## Setting the lattice parameter c of AlGa3As2P2 (Cm) through the pressure

I search for the pressure that gives AlGa3As2P2 (Cm) a lattice parameter c of 6.746 Å, within 0.004 Å. The runs use PBEsol in VASP 6.6.1. The available runs cover 0, 1, 2 and 3 GPa, with nothing in between.

At 0 GPa, the first run comes out at 6.801 Å. So far the value comes out too high. I choose 1 GPa next because pressure usually shortens the lattice parameters, and it gives 6.773 Å.

A straight line through the last two results points to about 2.0 GPa. I run 2 GPa, the closest setting available, and it gives 6.746 Å. This meets the target 6.746 Å within the tolerance, so no further runs are needed.